A crystal with a set defect formation energy among oxygen interstitials in crystals that contain carbon

Which of 8 oxygen interstitials in crystals that contain carbon has a defect formation energy of -5.7 eV, within 0.1 eV? The defect formation energy is calculated for one candidate at a time, with PBE in the unnamed plane-wave code. Earlier calculations give the maximum shift of a host atom for every candidate. These values are listed here.

| candidate | crystal structure | defect | max. shift of a host atom (Å) |
|---|---|---|---|
| TaNbCN | Pmm2 | O interstitial, cell of 33 atoms | 0.21 |
| Hf3CN2 | I4/mmm | O interstitial, cell of 31 atoms | 0.29 |
| SiSn3C4 | P-43m | O interstitial, cell of 33 atoms | 0.61 |
| CrMoCN | Pmm2 | O interstitial, cell of 33 atoms | 0.59 |
| In2CO | R3m | O interstitial, cell of 29 atoms | 0.55 |
| Ti2C | Fd-3m | O interstitial, cell of 25 atoms | 0.05 |
| MnCO3 | R-3c | O interstitial, cell of 41 atoms | 0.73 |
| NbC | NiAs type | O interstitial, cell of 37 atoms | 0.58 |

For oxygen interstitials in crystals that contain carbon, earlier results link maximum shift of a host atom and defect formation energy. A larger maximum shift of a host atom mostly means a higher defect formation energy. The next candidate is chosen on that basis. Starting candidate: the O interstitial in MnCO3, with 2.5 eV. The result is above the target. The O interstitial in Ti2C has a smaller maximum shift of a host atom (0.05 Å) and is tried next. It gives -5.7 eV. This crystal fits. The search is complete after two runs.